Picking a crystal by band gap among crystals that contain lutetium

In this exercise, the band gap of 10 crystals that contain lutetium is calculated one at a time with rSCAN in VASP until one comes within 0.2 eV of 4.9 eV. The crystal structures were relaxed beforehand with PBEsol, a different method from the one used for these values. For every candidate, the mean atomic mass is already available:

```
candidate	structure	mean atomic mass (u)
Lu2S3	R-3c	89.2
LuGaO3	P6_3/mmc	58.5
LuRu	CsCl type	138.0
LuSbP	C2	109.2
Lu2Ti2O7	Fd-3m	50.7
La5LuO9	R3	67.6
LuScAl2O6	P-3m1	37.0
LuTiRu2	Heusler	106.2
LuZrPt4	F-43m	174.4
Lu2GaInSe6	P-6m2	100.8
```

To pick the next candidate, we use a trend seen in earlier results for crystals that contain lutetium: a higher mean atomic mass mostly comes with a smaller band gap. The search begins with LuTiRu2, whose band gap is 0.0 eV. Since the result is too low, we pick a crystal with a lower mean atomic mass, namely LuScAl2O6 (37.0 u), and get 4.8 eV. Here the search ends, since this is the crystal we wanted.